### Which strain along [001] under uniaxial stress gives Bi2SeO2 (I4/mmm) the band gap we want?

I want the band gap of Bi2SeO2 (I4/mmm) to come to 0.15 eV, within 0.01 eV, and I search for the strain along [001] under uniaxial stress that achieves this with PBE+D3(BJ) calculations in CP2K 2026.2. Keep in mind that the calculations cover just -4.5, -3, -1.5 and 0 %. Values in between were not computed.

I begin with 0 %, which yields 0.34 eV. Because the first setting was already the last one available in its direction, a value that is too high leaves me with one side to search. I pick -3 % and obtain 0.23 eV. Drawing a straight line through the last two results, I expect the target near -5.2 %. I run the closest available setting, -4.5 %, and get 0.15 eV. The result lies within the tolerance, so I am done after three runs.